# Selection by band gap among crystals of space group P4_12_12

Among 12 crystals of space group P4_12_12, one with a band gap of 4.9 eV, within 0.2 eV, is sought. Candidates are calculated one at a time with r2SCAN in VASP. Already known for all candidates is the mean atomic mass:

| candidate | mean atomic mass (u) |
|---|---|
| PbH2 | 69.74 |
| LiScO2 | 20.97 |
| CdP4 | 47.26 |
| LiAlO2 | 16.48 |
| TiO2 | 26.62 |
| CO2 | 14.67 |
| GeSe2 | 76.86 |
| GeS2 | 45.58 |
| GeO2 | 34.88 |
| TeO2 | 53.20 |
| PbF2 | 81.73 |
| GeTe2 | 109.28 |

Among crystals of space group P4_12_12, those with a higher mean atomic mass have mostly had a smaller band gap in earlier results, and the choice of candidates follows this. Starting with LiAlO2 gives 5.5 eV. Too high, hence a higher mean atomic mass. TiO2, at 26.62 u, gives 3.8 eV. A straight line through the last two points calls for a mean atomic mass of about 20.06 u. LiScO2, whose mean atomic mass is 20.97 u, comes nearest and gives 4.8 eV. The result is within the tolerance, and this crystal is the one sought.